# Which of the crystals that contain oxygen has the wanted refractive index

Which crystal, of 11 crystals that contain oxygen, reaches a refractive index of 1.5, within 0.1? Candidates are calculated singly with r2SCAN in the unnamed code.

Known values of the minimum direct gap, from earlier calculations:

| candidate | structure | minimum direct gap (eV) |
|---|---|---|
| LiBiO3 | R-3 | 1.95 |
| AlIn3O6 | R3 | 2.54 |
| CdSiO3 | R-3 | 3.25 |
| HfTiO4 | I4_1md | 2.93 |
| KCaCO3F | P-6m2 | 4.98 |
| Al2SiGeO7 | Cm | 4.55 |
| NaZr2BiO6 | R3 | 3.73 |
| V2MoO8 | Cmm2 | 1.72 |
| Sr4SnPbO8 | C2/m | 2.70 |
| MgZn4O5 | C2/m | 2.41 |
| NaNbO3 | R-3 | 4.58 |

The choice is guided by earlier results for crystals that contain oxygen: where the minimum direct gap is larger, the refractive index is mostly lower.

First: HfTiO4. Result: 2.4. Above the target. KCaCO3F has a larger minimum direct gap, 4.98 eV, and gives 1.5. A match. Search finished after two runs.